Goal: the shear strain between [100] and [010] that brings the minimum direct gap of Y2ScInN4 (Pmmm) to 0.54 eV, within 0.01 eV. Each run is a calculation with PBE in VASP. Runs are possible only at the following settings: 0, +2.25, +4.5 and +6.75 %.

I start at 0 %, which gives 0.65 eV.
The starting point was the extreme setting, and the value it produced was too high. Because no setting lies further out, the remaining candidates are all on one side. Running +2.25 % gives 0.60 eV.
A straight line through the last two runs reaches the target at about +4.9 %. The nearest available setting is +4.5 %, which gives 0.54 eV.
This lies within the tolerance of the target, so the search ends here.